**Search over biaxial strain in the (001) plane for the target in-plane stress of Sr2TiMnO6 (P4/mmm)**

For Sr2TiMnO6 (P4/mmm), we vary the biaxial strain in the (001) plane and calculate the in-plane stress with PBEsol in GPAW 26.7.0 until it meets 2.6 GPa, within 0.6 GPa. Our setup supports runs at -1.6, -0.8, +0.8 and +1.6 % only.

Starting at +1.6 %, the calculation gives 5.5 GPa. Because more stretching needs more tensile stress, a result that is too high points to +0.8 % as the next setting. That run gives 2.9 GPa. That is within the tolerance, which ends the search after two runs.